Finding the biaxial strain in the (110) plane that gives GaInCdSe4 (I-4) a target density

At what biaxial strain in the (110) plane does the density of GaInCdSe4 (I-4) come to 5.228 g/cm³, within 0.020 g/cm³? To find out, we ran PBE calculations in VASP 6.6.1 at several settings. Only the settings -4.5, -3, -1.5 and 0 % are available for runs, so the search is limited to these.

The search begins at -4.5 %, where the value is 5.460 g/cm³. Our current value is too high. Physics points the way here: stretching a crystal usually lowers its density. Following that, we moved to -3 % and obtained 5.350 g/cm³. The linear estimate from the last two runs is about -1.3 %. The closest setting we can use is -1.5 %, which yields 5.237 g/cm³. This lies within the tolerance of the target, so the search ends here, after three runs.